Which of 10 films with (100) faces that contain aluminium has a work function of 3.396 eV within 0.040 eV? Candidates are calculated one after the other with PBE in CP2K. Values of mean nearest-neighbour distance for each candidate, from earlier calculations, are listed below.

<table>
<tr><th>candidate</th><th>crystal structure</th><th>film</th><th>mean nearest-neighbour distance (Å)</th></tr>
<tr><td>AlNiCu(100)</td><td>I4mm</td><td>5.8 Å</td><td>2.442</td></tr>
<tr><td>Al4RuOs(100)</td><td>C2/m</td><td>4.2 Å</td><td>2.606</td></tr>
<tr><td>AlNiPtAs(100)</td><td>Pmn2_1</td><td>3.7 Å</td><td>2.438</td></tr>
<tr><td>AlPd4Si3(100)</td><td>–</td><td>11 Å, Al at the surface</td><td>2.448</td></tr>
<tr><td>Ti2Al3WSi3(100)</td><td>–</td><td>8 Å, Al at the surface</td><td>2.624</td></tr>
<tr><td>AlNi4Si3(100)</td><td>–</td><td>10 Å, Al at the surface</td><td>2.292</td></tr>
<tr><td>Ti3AlSi2(100)</td><td>–</td><td>10 Å, Al at the surface</td><td>2.479</td></tr>
<tr><td>AlNiPdBi(100)</td><td>Pmn2_1</td><td>8.3 Å</td><td>2.533</td></tr>
<tr><td>ScTaAl2(100)</td><td>Pmn2_1</td><td>7.6 Å</td><td>2.756</td></tr>
<tr><td>ZnAl4Pd(100)</td><td>I422</td><td>9.3 Å</td><td>2.545</td></tr>
</table>

For films with (100) faces that contain aluminium, earlier results indicate that a larger mean nearest-neighbour distance mostly goes with a smaller work function. The next candidate is chosen on this basis. The search starts with Ti2Al3WSi3(100), which gives 3.487 eV. Since the value is above the target, ScTaAl2(100) is chosen next for its larger mean nearest-neighbour distance of 2.756 Å. It yields 3.405 eV. This meets the target of 3.396 eV, so the search ends with this crystal after two runs.